Which of 11 crystals of space group P2 has a formation energy of -1.44 eV/atom, within 0.10 eV/atom? We calculate the formation energy one candidate at a time with PBEsol in VASP. Earlier work has given us the volume per atom for all candidates, shown in the following table.

<table>
<tr><th>candidate</th><th>volume per atom (Å³)</th></tr>
<tr><td>K6BiSbO8</td><td>16.7</td></tr>
<tr><td>HfSiGeSnS8</td><td>19.5</td></tr>
<tr><td>TaAl2SbO8</td><td>10.0</td></tr>
<tr><td>HgZnTe2</td><td>27.6</td></tr>
<tr><td>InAgW2O8</td><td>12.4</td></tr>
<tr><td>Zr3HfO8</td><td>12.2</td></tr>
<tr><td>YScTaNbO8</td><td>12.0</td></tr>
<tr><td>HfGe3O8</td><td>9.9</td></tr>
<tr><td>Lu2TaNbO8</td><td>11.7</td></tr>
<tr><td>ZrHfTiMoO8</td><td>13.0</td></tr>
<tr><td>AuMo2SbO8</td><td>13.0</td></tr>
</table>

Earlier results give us a hint for crystals of space group P2. Those whose volume per atom is larger mostly have a formation energy that is higher, so we pick candidates with that in mind.

Our first calculation is for HgZnTe2, and it gives a formation energy of -0.17 eV/atom. With the result above the target, the next choice is HfSiGeSnS8, which has a smaller volume per atom of 19.5 Å³. Its result is -0.57 eV/atom. Since the result is above the target, we pick a crystal with a smaller volume per atom, namely K6BiSbO8 (16.7 Å³). It gives -1.50 eV/atom. This crystal is the one we were looking for, and the search stops here.